### Searching crystals with the fluorite structure that contain fluorine for a chosen band gap

Among 8 crystals with the fluorite structure that contain fluorine, we look for one with a band gap of 9.8 eV, within 0.2 eV. The band gap is calculated with PBE0@PBE using GPAW, for one candidate after another. Before these calculations, the structures had been relaxed with another method, PBEsol. Each candidate's mean atomic mass is known in advance. The values are as follows.

\begin{tabular}{lr}
\hline
candidate & mean atomic mass (u) \\
\hline
SnF2 & 52 \\
PbF2 & 82 \\
CaF2 & 26 \\
MgF2 & 21 \\
CdF2 & 50 \\
SrF2 & 42 \\
BaF2 & 58 \\
HgF2 & 80 \\
\hline
\end{tabular}

For crystals with the fluorite structure that contain fluorine, a higher mean atomic mass has mostly gone together with a smaller band gap in earlier results. We use this to decide which candidate to try.

The search starts with CaF2, which gives 10.3 eV. This is too high, so a crystal with a higher mean atomic mass comes next: SrF2, with 42 u. It gives 9.9 eV. Since the result lies within the tolerance of the target, this is the crystal we were searching for.